The task is to find which of 9 films with (100) faces that contain nitrogen has an electron affinity of 4.84 eV, within 0.10 eV. For this, the electron affinity of one candidate after another is calculated with PBEsol, using Quantum ESPRESSO.

The band gap of each candidate is known from earlier calculations and is listed in the following table.

| candidate | crystal structure | film | band gap (eV) |
|---|---|---|---|
| Li2CN2(100) | I4/mmm | 7.3 Å | 3.63 |
| GaB2N3(100) | Imm2 | 4.1 Å | 0.97 |
| GaNO4(100) | I-4 | 4.5 Å | 3.20 |
| KH2N(100) | P4_2/ncm | 12.4 Å | 2.07 |
| YSc2InN4(100) | I4/mmm | 4.6 Å | 1.21 |
| La2BiN(100) | P4/nmm | 9.5 Å | 0.47 |
| Al2GaP2N(100) | Imm2 | 5.4 Å | 0.21 |
| ScGaN2(100) | Pmn2_1 | 6.7 Å | 2.41 |
| YSc4N5(100) | I4/m | 10.8 Å | 0.24 |

For films with (100) faces that contain nitrogen, the band gap and the electron affinity have mostly moved in opposite directions in earlier results: a larger band gap went with a smaller electron affinity. The next candidate is chosen on this basis. A value of 2.34 eV is obtained for YSc2InN4(100), the first candidate. The value is too low. The next candidate is therefore YSc4N5(100), whose band gap of 0.24 eV is smaller, and 3.30 eV is found for it. The result lies below the target. For this reason Al2GaP2N(100) is taken next, as its band gap is smaller (0.21 eV). A value of 4.88 eV is obtained. With this crystal the target is reached, so no further candidates need to be calculated.